**Adjustment of biaxial strain in the (0001) plane to set the volume per atom of Sr5Al9 (R-3m)**

The biaxial strain in the (0001) plane is sought at which Sr5Al9 (R-3m) has a volume per atom of 23.778 Å³, with a tolerance of 0.070 Å³. Calculations with PET-OMAD-S in UPET 0.3.1 decide the question. The set of permitted settings is restricted to -2, -1, 0, +1 and +2 %.

A first calculation at 0 % returns 24.512 Å³.

The current result is too high, and stretching a crystal usually gives it more volume. The search therefore moves to -2 %. Result: 23.825 Å³. The deviation from 23.778 Å³ is within the tolerance. The search is complete after two runs.